## Screening crystals that contain bromine for a target volume per atom

This brief searches 11 crystals that contain bromine for a volume per atom of 40.21 Å³ within 0.60 Å³. Candidates are calculated one by one with r2SCAN in VASP.

The table gives the known mean atomic mass for every candidate.

| candidate | structure | mean atomic mass (u) |
|---|---|---|
| Na2YAgBr6 | Fm-3m | 72.22 |
| Sr2IBr2Cl | P3m1 | 82.90 |
| Mg2AsBr | R3m | 50.86 |
| Cs3P2BrCl8 | C2/m | 58.87 |
| CsRbPdBr6 | F-43m | 89.36 |
| Rb2SnBr4Cl2 | I4/mmm | 75.57 |
| Cs2CdSnBr2Cl4 | I4/mmm | 79.85 |
| RbPbBr3 | Pnma | 106.48 |
| Ga4Br7 | R-3m | 76.20 |
| SrAgSBr | P4/nmm | 76.86 |
| Cs2IBr | P4/mmm | 118.16 |

Earlier results for crystals that contain bromine show that those with a higher mean atomic mass mostly have a larger volume per atom, which guides the choice. First comes Mg2AsBr. Its volume per atom is 28.71 Å³. Too low, so the search moves to a higher mean atomic mass and takes CsRbPdBr6, with 89.36 u. The result is 33.32 Å³. The result falls short, so a higher mean atomic mass is tried: RbPbBr3, at 106.48 u, gives 36.04 Å³. Below target. Next is Cs2IBr, whose mean atomic mass is higher, at 118.16 u. It returns 44.70 Å³. Search closed without a match. On the results so far and the rule guiding the search, the wanted crystal should have a mean atomic mass between 106.48 u and 118.16 u, but none of the untried candidates falls within that range. The nearest result was that of RbPbBr3, at 36.04 Å³.